At what biaxial strain in the (0001) plane does the volume per atom of CaGaGeH (P3m1) reach 17.940 Å³, within 0.040 Å³? Calculations with PBE in VASP 6.6.1 answer this. The choice of setting is limited to -1, 0, +1 and +2 %.

At +2 %, the result is 18.420 Å³.

Current value: too high. Because stretching a crystal usually gives it more volume, we move to 0 %. Result: 17.913 Å³.

This meets the target, 17.940 Å³, within the tolerance. The search took two runs.